I looked for the biaxial strain in the (111) plane at which ScS (rock salt) has a mean nearest-neighbour distance of 2.634 Å, allowing 0.002 Å either way, and used r2SCAN in GPAW for every run. The available settings are 0, +1.5, +3 and +4.5 %. No runs are possible between or beyond these values.

My first run was at +4.5 %. It gave 2.650 Å.

The value so far is too high. Since stretching a crystal usually moves its atoms apart, I moved to +3 %, which gave 2.634 Å.

Since this lies within the tolerance, no further runs were needed. The search took two runs in total.